# Locating the biaxial strain in the (0001) plane at which Co3Ir (P-6m2) reached the desired Fermi velocity

In this section, the biaxial strain in the (0001) plane was sought at which the Fermi velocity of Co3Ir (P-6m2) reached 2.640 ×10⁵ m/s to within 0.008 ×10⁵ m/s. The runs were made with WC in GPAW 26.7.0. Before these calculations, the structures had been relaxed with a different method, PBEsol. No settings other than -2, -1, 0, +1 and +2 % could be used for the runs.

The value obtained in the first run, at 0 %, was 2.605 ×10⁵ m/s. The value was too low. Since one run alone did not indicate the direction, a second one followed at +2 %, giving 2.529 ×10⁵ m/s.

A straight line through the last two runs reached the target at about -0.9 %. The nearest available setting was -1 %, which gave 2.641 ×10⁵ m/s. This result met the target of 2.640 ×10⁵ m/s within the tolerance, which ended the search after three runs.